The goal is to find, among 10 crystals that contain aluminium, one with a transverse speed of sound of 3.48 km/s to within 0.05 km/s. We compute the transverse speed of sound candidate by candidate, using PBE in VASP.

The table below lists the volume per atom of each candidate, known from earlier calculations.

| candidate | structure | volume per atom (Å³) |
|---|---|---|
| Al4Sb2AsP | P-42m | 25.96 |
| AlInO3 | P6_3/mmc | 11.25 |
| Al2InAs3 | Cmc2_1 | 25.31 |
| Al4Sb2AsP | Cm | 25.89 |
| Li2AlGaGe2 | R3m | 18.19 |
| TaMnAlCo | F-43m | 13.10 |
| Al4PN3 | P-43m | 12.84 |
| AlWBi | I4mm | 18.94 |
| Al3As2P | P3m1 | 22.61 |
| Al3BSb2As2 | Pmm2 | 24.00 |

Earlier results for crystals that contain aluminium show that those with a larger volume per atom mostly have a lower transverse speed of sound, so we use that to choose. The first candidate is AlWBi, and it gives 2.61 km/s. Below the target. Next is Al4PN3, whose volume per atom is smaller at 12.84 Å³, giving 5.36 km/s. If the change between the last two results were linear, the target would sit at a volume per atom of about 17.01 Å³. Among those left, Li2AlGaGe2 is closest at 18.19 Å³. It gives 3.42 km/s. The result lies below the target. The next candidate therefore has a smaller volume per atom, namely TaMnAlCo at 13.10 Å³, and gives 3.47 km/s. So this is the crystal we were looking for.